### The biaxial strain in the (10-10) plane at which HfCo6Ge6 (P6/mmm) reaches a target volume per atom

The question here is which biaxial strain in the (10-10) plane sets the volume per atom of HfCo6Ge6 (P6/mmm) to 12.568 Å³, within 0.030 Å³, and we answer it with PBEsol calculations in the unnamed code. The available settings are -1.6, -0.8, 0, +0.8 and +1.6 %, and no others.

We start at +0.8 % and obtain 12.838 Å³. So far the result is too high, and stretching a crystal usually gives it more volume. The search therefore continues with 0 % and obtains 12.702 Å³. Drawing a straight line through the last two results, we expect the target at about -0.79 %. The nearest setting, -0.8 %, yields 12.567 Å³. This is close enough to the target of 12.568 Å³, which ends the search after three runs.